**Search over share of Se replaced by Br for a set lattice parameter c in Cd3Se2S (Cm)**

The target is a lattice parameter c of 10.172 Å for Cd3Se2S (Cm), with a tolerance of 0.009 Å. The setting varied is share of Se replaced by Br. Each run is an r2SCAN calculation in the unnamed code. Runs are available only at 0, 8.33, 12.5 and 25 %.

At 12.5 %, the first result is 10.292 Å. The value is above the target. A second run at 25 % is needed to find the direction. It gives 10.353 Å. Wrong direction. The search switches to 8.33 %. There the value is 10.257 Å. Still short of the target, though the last step helped. The search goes on to 0 %. There the value is 10.178 Å. The search ends here, after four runs. The result is within the tolerance.